At what biaxial strain in the (0001) plane does Ti3TaCo12 (R-3m) have a density of 9.572 g/cm³, within 0.030 g/cm³? LDA runs in VASP are used to find out. Runs are possible only at -1.2, 0, +1.2 and +2.4 %.

The first run, at 0 %, gives 9.915 g/cm³.

Current value: too high. It is known that stretching a crystal usually lowers its density. Accordingly, +2.4 % comes next and gives 9.586 g/cm³. Close enough to 9.572 g/cm³. The search stops after two runs.